Which of 10 crystals that contain cadmium has a formation energy of −1.530 eV/atom, within 0.050 eV/atom? To find out, we calculate the formation energy of one candidate after another with PBEsol in VASP.

The following table lists the mean nearest-neighbour distance of each candidate, taken from earlier calculations.

```
candidate     structure  mean nearest-neighbour distance (Å)
MgGa2In2CdO8         Pm                               2.0089
MgCd7O8              Cm                               2.1237
ZnCdHgTe3          Imm2                               2.7289
Cd2SeO            P-4m2                               2.3756
Cd2Pd            I4/mcm                               2.7591
Cd5Te4S            Imm2                               2.6975
Cd4TeSe2S          Pmmm                               2.7647
CdHg3SeS3          Amm2                               2.5517
Zn2CdHgS4            Cm                               2.3729
Zn2Ga2CdO6          R3m                               1.9826
```

For crystals that contain cadmium, previous results indicate that the formation energy is mostly higher where the mean nearest-neighbour distance is larger. This trend is used to choose candidates.

A first calculation, for Cd2Pd, yields −0.255 eV/atom.

The result lies above the target. We therefore move to a smaller mean nearest-neighbour distance and calculate MgCd7O8 (2.1237 Å), which yields −1.227 eV/atom.

That is above the target, so we choose Zn2Ga2CdO6, whose mean nearest-neighbour distance of 1.9826 Å is smaller. It gives −1.560 eV/atom.

It matches the target of −1.530 eV/atom within the tolerance, and the search stops after three runs.